## Searching crystals of space group Cmmm for a wanted density

The goal is a density of 5.6 g/cm³, within 0.3 g/cm³. There are 11 crystals of space group Cmmm to choose from, and each is calculated with PBEsol in VASP 6.6.1 only when needed. Each candidate's mean atomic mass is given below. It does not need to be calculated:

```
candidate  mean atomic mass (u)
CuRu                       82.3
VGaSe4                     72.8
NbAsF                      62.3
Ca3ZnF8                    28.1
Zr2VW3                    130.8
Cu6ICl5                    57.1
MoTe2O9                    41.3
MnCu3                      61.4
Ba3SrSi8                   60.4
Al4RuOs                    66.5
FeNi2                      57.7
```

For crystals of space group Cmmm, the mean atomic mass and the density mostly rise together in earlier results, with a higher mean atomic mass going with a higher density. The choice below follows this. Starting with FeNi2, the result is 9.0 g/cm³. That is too high, so the next candidate should have a lower mean atomic mass: Ca3ZnF8, with 28.1 u. It gives 3.2 g/cm³. From a linear estimate based on the last two results, the target lies near a mean atomic mass of 40.3 u. We take MoTe2O9 (41.3 u) and get 4.7 g/cm³. Next, a linear estimate from the last two results gives a mean atomic mass of about 49.2 u, so Cu6ICl5 (57.1 u) is calculated. It gives 5.6 g/cm³. The search among the candidates therefore ends with this crystal, whose result lies within the tolerance.